The question here is which of 15 crystals of space group P-42m has a formation energy of -0.9864 eV/atom, to within 0.1000 eV/atom. I calculated the formation energy of the candidates one after another with MACE-MPA-0, using MACE.

Table 1 lists the volume per atom of each candidate, taken from earlier calculations.

| candidate | volume per atom (Å³) |
|---|---|
| Hf2TiNbO8 | 10.8 |
| Zr2HfTiS8 | 20.3 |
| Ga5InAs2N8 | 13.4 |
| Si14GeC | 19.1 |
| Si6SnPb | 24.5 |
| MgCd3Se2S2 | 27.4 |
| Mg7MnAs4 | 22.7 |
| CaBe6CdS8 | 17.7 |
| NaSrLaTi4PbO12 | 12.1 |
| NaLaTi4Pb2O12 | 12.2 |
| Zn2CdHgS4 | 23.2 |
| Zn4TeSeO2 | 18.2 |
| ZrHf3O8 | 11.4 |
| Cu3AsSe2S2 | 20.4 |
| Si6GeSn | 22.5 |

Earlier results for crystals of space group P-42m show that those with a larger volume per atom mostly have a higher formation energy. I used this trend to guide the choice of candidates.

The first candidate was Cu3AsSe2S2, for which I obtained a formation energy of -0.1719 eV/atom.

This is too high, so I turned to a crystal with a smaller volume per atom: CaBe6CdS8, whose volume per atom is 17.7 Å³. It gave -0.9399 eV/atom.

The crystal thus meets the criterion, and the search was complete after two runs.